Calculations with PBEsol in VASP are used to track down the biaxial strain in the (0001) plane at which the mean nearest-neighbour distance of ZnNi3O4 (R-3m) comes to 2.091 Å, allowing a margin of 0.001 Å. Runs are available at -2, -1, 0, +1 and +2 % and at no other settings.

A first calculation at 0 % yields 2.080 Å. So far the result is too low. Physics offers a guide here: stretching a crystal usually moves its atoms apart. Following that hint, the next run uses +2 % and yields 2.092 Å. That is within the tolerance, so the search ends there, after two runs. To reach exactly 2.091 Å, interpolation between the runs points to about +1.83 %.